**Setting the strain along [0001] under uniaxial stress to get the target mean nearest-neighbour distance for Ni2Pd (P-3m1)**

I wanted to find the strain along [0001] under uniaxial stress at which Ni2Pd (P-3m1) has a mean nearest-neighbour distance of 2.468 Å (tolerance 0.001 Å), so I ran GPAW 26.7.0 with PBEsol at several settings. I can't choose the setting freely. The runs can be done at -1, 0, +1 and +2 % and at no other values.

I began with 0 %, which gave 2.478 Å. The last result was too high, and since stretching a crystal usually moves its atoms apart, −1 % was the sensible next setting. That run gave 2.468 Å. This is close enough to 2.468 Å, and the search ended with that run.